## Searching among point defects in crystals that contain oxygen for a crystal with a given change in volume per atom

Question: which of these 16 point defects in crystals that contain oxygen reaches a change in volume per atom of 4.53 %, within 0.30 %? I answer it by calculating candidates one by one with PBEsol in the unnamed plane-wave code.

For each candidate I already know the distance to the site's neighbours from earlier calculations:

| candidate | crystal structure | defect | mean distance to neighbours (Å) |
|---|---|---|---|
| TiNiO3 | R-3 | Cr-doped, cell of 40 atoms | 1.9827 |
| Ba3SrCo4O12 | Pm | 25% Fe | 1.8544 |
| Ba2Mn3As2O2 | I-4m2 | Te-doped, cell of 36 atoms | 2.6307 |
| SnO2 | P4_2/mnm | Ag-doped, cell of 24 atoms | 2.0698 |
| TiSiO4 | C2 | 4.17% N | 1.7858 |
| RbCOF3 | P2_1/c | 12.5% Ca | 3.0277 |
| MgCu2O3 | Pmmn | 8.33% F | 2.1621 |
| InGaZnO4 | R3m | Li-doped, cell of 49 atoms | 2.0435 |
| Ta2O5 | C2/c | Mn-doped, cell of 28 atoms | 1.8859 |
| Zn3Al2SnO8 | Cm | Pb-doped, cell of 28 atoms | 2.1871 |
| ZnCdO2 | P-4m2 | Al-doped, cell of 32 atoms | 1.7999 |
| SrHfO3 | I4/mcm | 25% Ta | 2.0127 |
| BaTiO3 | R3m | Ge-doped, cell of 35 atoms | 2.4114 |
| Mg3ZnO4 | Pmmm | 8.33% In | 2.2066 |
| CaSnO3 | R-3 | S-doped, cell of 40 atoms | 2.5074 |
| SiO2 | P4_12_12 | Pb-doped, cell of 24 atoms | 2.0391 |

Earlier results for point defects in crystals that contain oxygen show that those with a larger distance to the site's neighbours mostly have a larger change in volume per atom. I use this to choose the next candidate.

I start with Mn-doped Ta2O5, whose change in volume per atom comes out as -2.25 %. The result is below the target. Next I try Te-doped Ba2Mn3As2O2, whose distance to the site's neighbours is larger (2.6307 Å), and obtain 1.47 %. The value is too low, so the next candidate is RbCOF3 with 12.5% Ca, with a larger distance to the site's neighbours of 3.0277 Å. It yields 4.69 %. With this I have found the crystal for the target of 4.53 % after three runs.